## Finding the thickness of a film with (110) faces that gives MgHfN2 (I-42d) the wanted surface energy

For MgHfN2 (I-42d), we search for the thickness of a film with (110) faces that gives a surface energy of 1.761 J/m², within 0.002 J/m². Each run uses PET-OMat-S in UPET. We can run the calculations only at 3.4, 5.1, 6.9 and 8.6 Å.

The first run, at 6.9 Å, gives 1.766 J/m². This is too high, and one run does not show which way to go, so we try 3.4 Å next. It gives 1.661 J/m².

The runs at 3.4 Å and 6.9 Å enclose the target, so we pick 5.1 Å between them and obtain 1.762 J/m². With this result inside the tolerance, the search is complete.